Selecting one of the crystals that contain selenium by its minimum direct gap

This memo covers a search through 9 crystals that contain selenium for a minimum direct gap of 2.994 eV, with a tolerance of 0.090 eV. I run mBJ calculations in VASP 6.6.1 on one candidate at a time. Structural relaxation was done separately, with r2SCAN, before the calculations reported here.

Known values of the mean atomic mass for all candidates:

| candidate | structure | mean atomic mass (u) |
|---|---|---|
| BiSbSeO2 | Cmmm | 88.3 |
| Zn3Cd2Se2S3 | R3m | 67.5 |
| Zn2PHSe5 | P-1 | 62.0 |
| InCuSe2 | I-42d | 84.1 |
| Mg2Hg2SeS3 | P3m1 | 78.1 |
| Cu2ZnSnSe4 | I-42m | 78.4 |
| MgCdSeS | Pmm2 | 61.9 |
| LuAgSe2 | P2_12_12_1 | 110.2 |
| La2ScAlSe6 | P4/mmm | 82.4 |

Earlier results for crystals that contain selenium show that those with a higher mean atomic mass mostly have a smaller minimum direct gap. This relation guides the choice among the candidates.

1. I began with Cu2ZnSnSe4. Its minimum direct gap comes out as 0.212 eV.
2. That is too low, so the next candidate should have a lower mean atomic mass. I chose MgCdSeS, whose mean atomic mass is 61.9 u. It gives 2.937 eV.

That is within tolerance of the target, so this is the crystal the search was for.